For MgGeN2 (R3m) we are looking for the biaxial strain in the (0001) plane that gives a minimum direct gap of 0.45 eV, with a tolerance of 0.01 eV. The calculations use r2SCAN in VASP. The list of possible settings is short: -0.75, 0, +0.75 and +1.5 %. Nothing outside that list can be run.

A first run at +0.75 % gives 0.53 eV. The result is too high, and we need a second point to know which way to move. At 0 % we get 0.61 eV. If we draw a straight line through the last two points, it hits the target near +1.50 %. So we run at +1.5 %, the closest available setting, and get 0.45 eV. That is within the tolerance, and the search stops after three runs.

The table below lists every run from this section, in the order we ran them.

| strain (%) | minimum direct gap (eV) |
|---|---|
| 0.75 | 0.53 |
| 0 | 0.61 |
| 1.5 | 0.45 |